Using r2SCAN in VASP 6.6.1, we searched for the biaxial strain in the (111) plane giving a mean nearest-neighbour distance of 2.5967 Å for Ca3SbN (Pm-3m), to within 0.0030 Å. Only the settings -3, -2, -1 and 0 % were accessible to the calculations.

The first run, at 0 %, gave 2.6312 Å.

The value was too high. Since stretching a crystal usually moves its atoms apart, the next run used -2 %, which gave 2.5974 Å.

This met the target of 2.5967 Å within the tolerance after two runs in total.